Target: a volume per atom of 12.5 Å³ ± 0.1 Å³ for SiBPN4 (R3). Runs with PBEsol+D3 in SIESTA vary the biaxial strain in the (10-10) plane until the target is met. Runs are possible only at 0, +1.5, +3 and +4.5 %.

Starting at 0 %, the calculation returns 11.9 Å³. The value so far is too low. Since stretching a crystal usually gives it more volume, the next run uses +1.5 %. It gives 12.2 Å³. The linear estimate from the last two runs is about +3.0 %. We run at +3 %, the closest available setting, and get 12.5 Å³. The result is close enough to the target of 12.5 Å³. The search stops here.